Goal: an effective electron mass of 0.12 mₑ, within 0.03 mₑ, among 11 crystals of three elements. Candidates are calculated singly with PBE in CP2K.

Earlier calculations give the minimum direct gap of each candidate:

| candidate | structure | minimum direct gap (eV) |
|---|---|---|
| LiAlS2 | P3m1 | 1.418 |
| LuVS4 | I4_1/amd | 0.687 |
| KYC4 | C2/m | 2.551 |
| MgZnSe2 | P3m1 | 1.516 |
| LuGaO3 | R32 | 2.832 |
| NbAsO4 | Pnna | 2.789 |
| NbInO4 | Cmc2_1 | 2.401 |
| NbGaO4 | Pmc2_1 | 2.532 |
| LaClO | P4/nmm | 4.564 |
| MgZnTe2 | P-4m2 | 1.297 |
| LiBiI4 | Imma | 1.645 |

Earlier results for crystals of three elements show that those with a larger minimum direct gap mostly have a larger effective electron mass. This guides the choice of the next candidate.

First comes LaClO, whose effective electron mass is 0.61 mₑ.

This is too high, so the next candidate has a smaller minimum direct gap: LuGaO3, at 2.832 eV. It gives 0.30 mₑ.

From a straight line through the two latest results, the target lies at a minimum direct gap of roughly 1.826 eV. We take LiBiI4, with 1.645 eV, and obtain 0.42 mₑ.

For LiBiI4, the result lies further from the target than before. This shows that the minimum direct gap does not determine everything. Since the result is too high, the next candidate should have a smaller minimum direct gap. We take MgZnTe2 (1.297 eV) and get 0.10 mₑ.

This is the crystal sought. It was found after four runs.